Screening crystals that contain oxygen by density

The task is to find, among 15 crystals that contain oxygen, the one with a density of 5.0 g/cm³ within 0.1 g/cm³. Calculations with RPBE in SIESTA treat the candidates one by one.

The table below gives the known mean atomic mass for all candidates.

```
candidate   structure  mean atomic mass (u)
PbAs2O6         P-31m                  50.3
Ba3Ti2NbO9       Cmmm                  49.6
K2TaNbO6       P4/mmm                  44.8
Sr3ZrTi2O9       Cmmm                  39.6
NiAg2O2          R-3m                  61.3
VAlCd4O8         P2/m                  46.8
ZrRuPb2O6        P4mm                  70.3
BaPbSO            R3m                  98.1
HfNbO4          P-4m2                  55.9
Ba2SrTi3O9       P3m1                  43.3
NaLuO2       I4_1/amd                  57.5
Na2TaNbO6          R3                  41.6
Ba2TiSnO6       Fm-3m                  53.7
ZnO          P4_2/mnm                  40.7
MgZnO2             Cm                  30.4
```

For crystals that contain oxygen, earlier results link a higher mean atomic mass to a higher density in most cases. The choice of the next candidate follows this trend.

Starting with HfNbO4, the search obtains 8.2 g/cm³. The result exceeds the target. The search moves to a lower mean atomic mass and takes MgZnO2 (30.4 u), which gives 4.0 g/cm³. The last two results, joined by a straight line, point to a mean atomic mass of about 36.5 u. Sr3ZrTi2O9 (39.6 u) lies nearest and gives 4.9 g/cm³. This crystal meets the target of 5.0 g/cm³, so no further candidate follows.